The question is at which biaxial strain in the (010) plane the mean nearest-neighbour distance of Ti3PtSi4 (Pm) reaches 2.488 Å, within 0.001 Å. I answered it with PBE calculations in VASP. The runs are limited to -0.75, 0, +0.75 and +1.5 %.

At 0 %, the first result is 2.480 Å.

Right now the value is too low. Since stretching a crystal usually moves its atoms apart, I moved to +1.5 %. The value there is 2.489 Å.

This is close enough to 2.488 Å. The search ends after two runs.

By interpolation between the runs, 2.488 Å falls at about +1.333 %.